Which of 8 crystals that contain chlorine has a Young's modulus of 20.70 GPa, within 1.00 GPa? We calculate the Young's modulus for one candidate at a time with r2SCAN+rVV10 in VASP. The table below summarizes what earlier calculations give for the mean nearest-neighbour distance of each candidate.

| candidate | structure | mean nearest-neighbour distance (Å) |
|---|---|---|
| RbCdCl3 | cubic perovskite | 2.81 |
| LiCl | rock salt | 2.54 |
| CsCdCl3 | cubic perovskite | 2.83 |
| CoCl2 | CdI2 type | 2.43 |
| BeCl2 | Ibam | 2.03 |
| KCdCl3 | cubic perovskite | 2.80 |
| CoCl2 | R-3m | 2.43 |
| BeBrCl | Ima2 | 2.08 |

Among crystals that contain chlorine, earlier results indicate that the mean nearest-neighbour distance and the Young's modulus tend to rise together. This is used to guide the choice.

Starting with CoCl2 (CdI2 type), the calculation gives 37.62 GPa. With the result above the target, we try BeCl2, whose mean nearest-neighbour distance of 2.03 Å is smaller. Its result is 21.57 GPa. That settles it: this is the crystal the search set out to find.